The task is to find the pressure at which the density of FeNi (CsCl type) reaches 8.368 g/cm³, within 0.020 g/cm³. EAM calculations in LAMMPS provide the answer. We can run calculations only at 0, 2.5, 5 and 7.5 GPa.

At 7.5 GPa, the first run yields 8.676 g/cm³. The current result is too high, and pressure raises the density. The search therefore tries 5 GPa next and obtains 8.533 g/cm³. A straight line through the last two runs reaches the target at about 2.1 GPa. The nearest available setting is 2.5 GPa, which gives 8.382 g/cm³. This lies within the tolerance around the target of 8.368 g/cm³, so the search stops after three runs.